Tuning the volume per atom of Ti6CN5 (P2/m) by strain along [010] under uniaxial stress

Question: at which strain along [010] under uniaxial stress does the volume per atom of Ti6CN5 (P2/m) reach 9.54 Å³, within 0.02 Å³? Calculations with MACE-MPA-0 in MACE are used to answer it. Runs are available only at -3, -1.5, 0, +1.5 and +3 %.

Starting at −3 % yields 9.45 Å³. Current result: too low. It is known that stretching a crystal usually gives it more volume. That points to −1.5 %, which gives 9.53 Å³. This lies within tolerance of the target of 9.54 Å³, and the search ends after two runs.